The biaxial strain in the (001) plane at which Si3Ge (P2/m) reaches the maximum zone-centre phonon frequency without LO shift I was after

My question here is simple: what biaxial strain in the (001) plane brings the maximum zone-centre phonon frequency without LO shift of Si3Ge (P2/m) to 482 cm⁻¹, give or take 1 cm⁻¹? To find out, I ran PET-MAD-S 1.6 calculations in UPET. Only the following settings could be computed: 0, +0.8, +1.6 and +2.4 %.

I began with 0 %, which gives 494 cm⁻¹. At the edge of the available range, the first setting gives a value above the target. The search is thus restricted to one side. Setting +0.8 % is tried next and yields 489 cm⁻¹. The linear estimate from the last two runs is about +1.92 %. The nearest setting I can use is +1.6 %, which gives 485 cm⁻¹. A straight line through the last two runs reaches the target at about +2.20 %. The nearest setting available is +2.4 %, and it gives 482 cm⁻¹. Since this is within the tolerance, there was no need for another run.

Laid out in one place, and in the order in which they were made, the runs look like this.

```
strain (%)  max. phonon at Γ, no LO shift (cm⁻¹)
0                                            494
0.8                                          489
1.6                                          485
2.4                                          482
```